Among 9 crystals of space group P2_1/m, we look for a crystal whose lattice parameter c equals 8.88 Å within 0.10 Å. Each candidate is calculated in turn with HSE06+D3 in VASP 6.6.1.

The table below lists the mean atomic mass of each candidate, which is known beforehand.

| candidate | mean atomic mass (u) |
|---|---|
| SnH9C3Cl | 14.2 |
| ZrS3 | 46.9 |
| SiH9C3Cl | 7.8 |
| SnH9C3Br | 17.4 |
| GeH9C3Cl | 10.9 |
| TiS3 | 36.0 |
| HfS3 | 68.7 |
| AgCSN | 41.5 |
| SnH9C3I | 20.8 |

In earlier results for crystals of space group P2_1/m, the lattice parameter c is mostly larger where the mean atomic mass is higher. This guides which candidate we examine next. We start with HfS3, whose lattice parameter c comes out at 9.13 Å. To bring the value down, we select ZrS3, whose mean atomic mass of 46.9 u is lower, and obtain 9.16 Å. For ZrS3, the value departs from the target instead of approaching it, so mean atomic mass only partly guides the choice. We proceed with further candidates. Since the result is too high, the next candidate has a lower mean atomic mass. For TiS3 (36.0 u), we obtain 8.90 Å. This crystal therefore matches the target of 8.88 Å, and the search stops after three runs.